Finding a crystal with a set band gap among crystals of space group P6_222

Which of 8 crystals of space group P6_222 has a band gap of 3.2 eV, within 0.1 eV? Candidates are calculated one at a time, using LDA in GPAW. These calculations start from structures relaxed with r2SCAN. The table below gives the known mean atomic mass of each candidate.

| candidate | mean atomic mass (u) |
|---|---|
| SiO2 | 20.03 |
| SiSe2 | 62.01 |
| TaGe2 | 108.74 |
| NbSi2 | 49.69 |
| SnO2 | 50.24 |
| GeO2 | 34.88 |
| NbGe2 | 79.39 |
| CrSi2 | 36.06 |

Earlier results cover crystals of space group P6_222. In these, the band gap is mostly smaller where the mean atomic mass is higher. The search uses this as a guide. The opening candidate, SiO2, yields 5.5 eV. The result exceeds the target. So the search moves to a higher mean atomic mass, picking SnO2 (50.24 u). The result is 1.9 eV. A straight line through the last two results puts the target at a mean atomic mass of about 39.33 u. Of the remaining candidates, CrSi2 comes nearest, at 36.06 u. It gives 0.3 eV. Against expectation, CrSi2 moved the result away from the target. The mean atomic mass does not explain everything. Since the result is below the target, we pick a crystal with a lower mean atomic mass, namely GeO2 (34.88 u). It gives 3.2 eV. This crystal fits the requirement. No further candidates are needed.